The question was which of these 13 crystals of space group P3m1 that contain phosphorus reaches a lattice parameter a of 4.02 Å, give or take 0.03 Å. I worked through them one by one with PET-OMAD-S+D3(BJ) in UPET 0.3.1.

The table below gives the mean atomic mass of each candidate, known before the search.

| candidate | mean atomic mass (u) |
|---|---|
| Al3As2P | 43.63 |
| AlGa2As2P | 57.87 |
| AlGaPN | 35.42 |
| Cd2PI | 95.67 |
| Al2SbP | 51.67 |
| Al3In5P4N4 | 52.19 |
| In2AsP | 83.88 |
| Ga2AsP | 61.34 |
| ScGaP2 | 44.16 |
| Al3AsP2 | 36.30 |
| GaAlP2 | 39.66 |
| Ga2InAs2P | 72.51 |
| AlB2P3 | 23.59 |

Among crystals of space group P3m1 that contain phosphorus, a higher mean atomic mass has mostly gone with a larger lattice parameter a in earlier results. I let that steer which candidate to try. First up was Al3In5P4N4, at 3.67 Å. Too low. Next I took In2AsP, whose mean atomic mass is higher (83.88 u), and got 4.18 Å. From a linear estimate based on the last two results, the target should be near a mean atomic mass of 73.94 u. The closest remaining candidate is Ga2InAs2P, at 72.51 u, which gave 4.00 Å. So this one fits, and I did not need to look further.